### Setting strain along [1-100] under uniaxial stress so that ScGe2SbTe5 (P3m1) has the wanted volume per atom

Target: a volume per atom of 27.927 Å³ for ScGe2SbTe5 (P3m1), with a tolerance of 0.010 Å³. The setting to vary is the strain along [1-100] under uniaxial stress, and the calculations use LDA in SIESTA 5.4.2. Only the settings -0.8, 0, +0.8 and +1.6 % are available, so the search is limited to these values.

The search opens with a run at +0.8 %, which gives 28.115 Å³. Our value is too high, and stretching a crystal usually gives it more volume. The search therefore moves to −0.8 %, where we get 27.923 Å³. This is within the tolerance, so the search ends here.